This example shows how to search for the strain along [11-20] under uniaxial stress that brings the mean nearest-neighbour distance of SnS2 (CdI2 type) to 2.575 Å, within 0.002 Å. Each run is a SevenNet-l3i5+D3(BJ) calculation in SevenNet. Runs are possible at -3, -2, -1 and 0 %, and at no other settings in between or beyond these.

Starting at 0 %, we obtain 2.580 Å. So far the value is too high. Since stretching a crystal usually moves its atoms apart, the next setting to try is -1 %, which gives 2.572 Å. No setting meets the tolerance. The target of 2.575 Å falls between the results for -1 % and 0 %, which are next to each other in the list of settings. Of these, -1 % comes closest, giving 2.572 Å. Drawing a straight line between the two results suggests the target would be reached at roughly -0.6 %.